Candidates are drawn from 8 crystals with the wurtzite structure, and for each in turn the band gap is calculated with G0W0@r2SCAN in VASP. The aim is a value of 1.725 eV, within 0.070 eV. The calculations start from structures relaxed beforehand with r2SCAN.

The candidates and their known mean atomic masses are listed here.

```json
[
  {"candidate": "ZnTe", "mean atomic mass (u)": 96.5},
  {"candidate": "CdTe", "mean atomic mass (u)": 120.0},
  {"candidate": "GeC", "mean atomic mass (u)": 42.3},
  {"candidate": "CdSe", "mean atomic mass (u)": 95.7},
  {"candidate": "SiC", "mean atomic mass (u)": 20.0},
  {"candidate": "BP", "mean atomic mass (u)": 20.9},
  {"candidate": "AlAs", "mean atomic mass (u)": 51.0},
  {"candidate": "ZnSe", "mean atomic mass (u)": 72.2}
]
```

The choice is guided by earlier results for crystals with the wurtzite structure, in which a higher mean atomic mass is mostly accompanied by a smaller band gap.

1. The first candidate is ZnTe, with a band gap of 2.507 eV.
2. With the result above the target, CdTe follows, having a mean atomic mass of 120.0 u, which is higher. Its result is 1.683 eV.

With the target of 1.725 eV met within the tolerance, the search ends here, after two runs, with this crystal.